The aim of this search is to find the biaxial strain in the (0001) plane at which the mean nearest-neighbour distance of ZnCdO2 (P3m1) reaches 2.054 Å, within 0.001 Å. Each run is a MACE-MPA-0 calculation in MACE. The set of settings for which runs can be carried out is fixed to 0, +0.5, +1 and +1.5 %.

Starting at 0 %, the calculation returns 2.048 Å.

The next setting follows from the fact that stretching a crystal usually moves its atoms apart. Since the value so far is too low, the run is made at +1 %, and the result is 2.054 Å. With this result inside the tolerance, the workflow stops, having used two runs in total.